Calculations with PBEsol in GPAW were run for NbWSe2S2 (single layer) to find the biaxial strain in its plane giving a film height of 3.27 Å, within 0.01 Å. Only the settings -1.5, -0.75, 0, +0.75 and +1.5 % were accessible to the calculations.

At 0 %, the first calculation gave 3.25 Å. The value was below the target. Since a single run gave no direction, we tried -0.75 % next, which gave 3.27 Å. This was within the tolerance, and the search ended there.